# Matching a required volume per atom within a set of crystals of space group R-3m

This search looked for a crystal among 14 crystals of space group R-3m whose volume per atom was 16.95 Å³ to within 0.60 Å³. Each candidate was calculated separately with PET-OMAD-S in UPET.

For each candidate, the mean atomic mass was known beforehand:

\begin{tabular}{lr}
\hline
candidate & mean atomic mass (u) \\
\hline
Ti4CN3 & 30.69 \\
Y & 88.91 \\
ZrTaGe2 & 104.36 \\
LiMoSe2 & 65.21 \\
Hf4CN3 & 96.00 \\
GaAuTe2 & 130.47 \\
Al3Ir & 68.29 \\
YTeF & 78.50 \\
Zr3Ge3N8 & 43.12 \\
TaWGe2 & 127.51 \\
LiCoSe2 & 55.95 \\
NaTaN2 & 57.99 \\
TiVC2 & 30.71 \\
Zr3Ti2N5 & 43.94 \\
\hline
\end{tabular}

For crystals of space group R-3m, earlier results indicated that volume per atom mostly rose with mean atomic mass, with a higher mean atomic mass giving a larger volume per atom. Candidates were chosen accordingly. NaTaN2 was calculated first and gave 11.85 Å³. The result was below the target, so the next candidate had a higher mean atomic mass. This was Y (88.91 u), which gave 31.12 Å³. A straight line through the last two results gave about 66.17 u for the mean atomic mass at the target. The candidate left closest to this was LiMoSe2, at 65.21 u, and it gave 17.01 Å³. This crystal was within the tolerance of the target, and the search ended after three runs.